Using PBEsol in VASP 6.6.1, we searched for the pressure at which the lattice parameter a of LuTaO4 (P-4m2) equalled 3.4867 Å within 0.0040 Å. Only 0, 5, 10 and 15 GPa were open to calculation, so the answer had to be chosen from among these values.

A first run was made at 0 GPa. It gave 3.5384 Å. The result so far was too high. Since pressure usually shortens the lattice parameters, the next run used 10 GPa, which gave 3.4971 Å. The last step went the right way but not far enough, so the next run was made further on, at 15 GPa. It gave 3.4789 Å. We found that the target of 3.4867 Å fell between the results for 10 GPa and 15 GPa, which were adjacent settings. Neither was within the tolerance. The best available setting was therefore 15 GPa, with 3.4789 Å, and a straight line between the two results suggested about 12.9 GPa.